For KLaRuO4 (I4mm), the volume per atom should come to 13.42 Å³, within 0.06 Å³, and the task is to find the biaxial strain in the (001) plane that does this. Calculations are made with PBEsol in Quantum ESPRESSO. The setup allows runs at 0, +1.5, +3 and +4.5 %, with no settings in between or beyond these.

Starting at 0 %, the calculation gives 13.25 Å³. So far the result is too low. It is known that stretching a crystal usually gives it more volume. That points to +1.5 % as the next setting, and it gives 13.54 Å³. Result: no suitable setting. 0 % and +1.5 % are adjacent, and the target of 13.42 Å³ falls between their values, though neither is within the tolerance. Of the two, +1.5 % is closer, giving 13.54 Å³. Linear interpolation suggests the target would be met at about +0.9 %.